Dependence of the lattice parameter b of Li2SnO3 (Cmc2_1) on the share of O replaced by S and choice of a working point

The question here is which share of O replaced by S gives Li2SnO3 (Cmc2_1) a lattice parameter b of 6.83 Å, to within 0.06 Å. Calculations with MACE-MPA-0+D3(BJ), run in MACE, are used to answer it. Within this protocol, a run can be made at each of 0, 16.7, 66.7, 83.3 and 100 %, and at no setting outside this list.

Starting at 0 %, the result is 5.64 Å. At the outer end of the range, the first run fell short of the target. This leaves one direction open, and the protocol continues with 16.7 %. The value obtained there is 5.81 Å.

The change was in the right sense but too small. A run further along, at 66.7 %, returns 6.47 Å. The last two runs, joined by a straight line, point to roughly 94 %. The closest setting that can be used is 100 %, and it yields 6.82 Å. The deviation from the target is now within the tolerance. The search therefore ends after four runs.

Each run mentioned above appears once in the table below, in the order of execution.

| share replaced (%) | b (Å) |
|---|---|
| 0 | 5.64 |
| 16.7 | 5.81 |
| 66.7 | 6.47 |
| 100 | 6.82 |